## Finding the biaxial strain in the (0001) plane that gives HfNb3O8 (R-3m) the in-plane stress we want

Our goal here is an in-plane stress of -6.904 GPa for HfNb3O8 (R-3m), within 0.600 GPa. We vary the biaxial strain in the (0001) plane and calculate each setting with PET-OMAD-S in UPET 0.3.1. We can only run calculations at -2, -1, +1 and +2 %, so those are the settings we have to work with.

The first run, at +2 %, gives 5.838 GPa. Right now we are too high. Here the physics helps: more stretching needs more tensile stress. That points us to -1 %, which gives -3.348 GPa. We take a linear estimate through the last two runs: about -2.2 %. The nearest available setting, -2 %, gives -7.122 GPa. We now hit -6.904 GPa within the tolerance, which finishes the search after three runs.